## Search among crystals that contain oxygen for a specified minimum direct gap

From a set of 13 crystals that contain oxygen, a crystal with a minimum direct gap of 3.18 eV (tolerance 0.10 eV) is sought. The calculations are carried out with mBJ in VASP, for one candidate at a time. Relaxation of the crystal structures had been carried out beforehand with PBE+D3(BJ).

The following table lists the candidates together with their mean atomic mass, which is already known.

| candidate | mean atomic mass (u) |
|---|---|
| MgTiO3 (P4mm) | 24 |
| CdSnO2 (P2_1/m) | 66 |
| Ge2CO2 (I-4m2) | 38 |
| MgHfO3 (P4mm) | 50 |
| AlHO2 (Cmc2_1) | 15 |
| CdPbO2 (P2_1/m) | 88 |
| MgSnO3 (P4mm) | 38 |
| MgZrO3 (P4mm) | 33 |
| ZnSnO2 (P4mm) | 54 |
| NiO2 (R-3m) | 30 |
| MgSnO2 (P4mm) | 44 |
| WMoO4 (P-6m2) | 57 |
| SiCO4 (Cmmm) | 17 |

Previous results for crystals that contain oxygen suggest that the minimum direct gap is mostly smaller when the mean atomic mass is higher, and the candidates are chosen accordingly.

1. For the first candidate, CdPbO2, the calculation yields 1.80 eV.
2. This lies below the target. With its lower mean atomic mass of 57 u, WMoO4 is calculated next and gives 1.53 eV.
3. With WMoO4, the value departs from the target rather than approaching it, so the mean atomic mass cannot be the sole guide. The search is continued. With the value too low, Ge2CO2 is chosen next for its lower mean atomic mass of 38 u. The calculation returns 3.09 eV.

This is close enough to the target of 3.18 eV, and the search concludes with this crystal after three runs.